### Which biaxial strain in the (001) plane brings the volume per atom of AlAs (zinc blende) to a set value

For AlAs (zinc blende), the volume per atom is to be brought to 23.72 Å³, within 0.02 Å³, by choosing the biaxial strain in the (001) plane. Calculations with PBE in VASP at different settings settle the question. Here the available settings are -1, -0.5, 0, +0.5 and +1 %, and results exist for no others.

We begin at 0 % and obtain 23.54 Å³. We know that stretching a crystal usually gives it more volume. With the value so far too low, this tells us to continue with +1 %, and that run yields 23.79 Å³. A linear estimate based on the last two runs gives about +0.72 %. The nearest possible setting, +0.5 %, yields 23.67 Å³. No available setting meets the tolerance. The settings +0.5 % and +1 % are neighbours and their results bracket 23.72 Å³, but both miss it by too much. The best we can offer is +0.5 %, which gives 23.67 Å³, while linear interpolation between the two places the target at roughly +0.71 %.